## A search over the strain along [010] under uniaxial stress for a target uniaxial stress of CoWSi (Amm2)

The task is to find the strain along [010] under uniaxial stress that brings the uniaxial stress of CoWSi (Amm2) to 3.09 GPa, within 0.60 GPa. Each run is a calculation with PET-OMAD-S in UPET. Runs are possible at -1.6, -0.8, +0.8 and +1.6 %, and at no other setting.

At +1.6 %, the starting point, the value is 5.09 GPa. The current value is too high. We recall that more stretching needs more tensile stress. This points to −0.8 % as the next setting, and the calculation gives −2.89 GPa. A linear estimate from the last two results points to about +1.00 %. We take the closest setting, +0.8 %, and obtain 2.68 GPa. This is within the tolerance. No further run is needed.

The table gives every run from the steps above. Rows follow the order of calculation.

```
strain (%)  uniaxial stress (GPa)
1.6                          5.09
−0.8                        −2.89
0.8                          2.68
```